InNiCu (P3m1): finding the pressure that gives a target lattice parameter c

Using SevenNet-0 in SevenNet, we searched for the pressure at which InNiCu (P3m1) has a lattice parameter c of 10.793 Å, within 0.020 Å. Only 0, 5, 10 and 15 GPa are available as settings for the runs.

A first calculation at 5 GPa yields 10.602 Å.
The current result is too low. Because pressure usually shortens the lattice parameters, the search moved to 0 GPa, which gave 10.784 Å.
The target was 10.793 Å, and this result is within the tolerance. The search ended after two runs.